We search for the biaxial strain in the (10-10) plane that brings the volume per atom of TiO2 (P6_222) to 20.20 Å³, with a tolerance of 0.03 Å³. Each run uses optB88-vdW in CP2K 2026.2. The choice of settings is limited to -2, -1, 0, +1 and +2 %.

Starting at -1 % gives 19.82 Å³. The value so far is too low. Since stretching a crystal usually gives it more volume, the next run uses +1 %. It gives 20.07 Å³.

From the last two runs, a linear estimate gives roughly +2.0 %. The nearest setting is +2 %, with a result of 20.19 Å³. The deviation from the target of 20.20 Å³ is within the tolerance, so no further runs are needed.